## Finding the strain along [111] under uniaxial stress that gives ScN (rock salt) a chosen transverse strain

The question here is at which strain along [111] under uniaxial stress the transverse strain of ScN (rock salt) reaches 0.33 %, within 0.04 %. I answered it with LDA calculations in Quantum ESPRESSO 7.5. Runs are possible only at the following settings: -2, -1, +1 and +2 %.

The first run, at -2 %, gives 0.41 %. So far the result is too high. Since a crystal that is stretched in one direction usually shrinks across it, the next setting should be +1 %. The run with +1 % gives -0.19 %. The target is bracketed by the runs at -2 % and +1 %. A run in between, at -1 %, gives 0.20 %. The target of 0.33 % cannot be met with the available settings. It lies between the results of the neighbours -2 % and -1 %. Both results are outside the tolerance. The nearest is -2 %, at 0.41 %. The target would be reached at about -1.6 % on a straight line between them.